# Searching crystals of space group P4/mmm for a wanted formation energy

Which of 9 crystals of space group P4/mmm has a formation energy of −0.7183 eV/atom, within 0.1000 eV/atom? To find out, we run SevenNet-0 calculations in SevenNet 0.13.0, one candidate per run. From earlier calculations we already know the mean nearest-neighbour distance of each candidate:

```
candidate  mean nearest-neighbour distance (Å)
La6ZnInC2                                2.817
TiZn2Co                                  2.542
Al2CoNi                                  2.476
Sr2NbRuO6                                2.152
LiAlSn2O6                                2.159
Ba2TiTaO6                                2.189
HfNbC2                                   2.285
Sr6SeCN2                                 2.732
Sr2TiSnO6                                2.149
```

Here is what guides the choice: among crystals of space group P4/mmm, a larger mean nearest-neighbour distance mostly goes with a higher formation energy, going by earlier results.

Starting with Ba2TiTaO6, we get a formation energy of −3.0568 eV/atom. Below the target. Next is Sr6SeCN2, whose mean nearest-neighbour distance is larger at 2.732 Å, giving −0.3509 eV/atom. The value is too high. A crystal with a smaller mean nearest-neighbour distance is taken next, TiZn2Co (2.542 Å), and gives −0.1577 eV/atom. Here the rule of thumb fails, since TiZn2Co ends up further from the target, so something besides the mean nearest-neighbour distance plays a part. Since the value exceeds the target, we turn to a crystal with a smaller mean nearest-neighbour distance, Al2CoNi (2.476 Å). Its result is −0.6515 eV/atom. This is the crystal that meets −0.7183 eV/atom, and we stop.